The biaxial strain in the (001) plane is varied until the minimum direct gap of MgZnO2 (P4/mmm), calculated with r2SCAN in GPAW, lies within 0.020 eV of 3.697 eV. Calculations are available only at 0, +1, +2 and +3 %.

The first result, at +3 %, is 3.379 eV. Too low at the end of the range: the first run leaves only one side to search. Running +2 % next gives 3.485 eV.

A straight line through the last two runs reaches the target at about 0.0 %. The nearest available setting, 0 %, gives 3.703 eV. This meets the target of 3.697 eV within the tolerance after three runs.

For reference, the runs are listed below in the order they were made.

```json
[
  {"strain (%)": 3, "minimum direct gap (eV)": 3.379},
  {"strain (%)": 2, "minimum direct gap (eV)": 3.485},
  {"strain (%)": 0, "minimum direct gap (eV)": 3.703}
]
```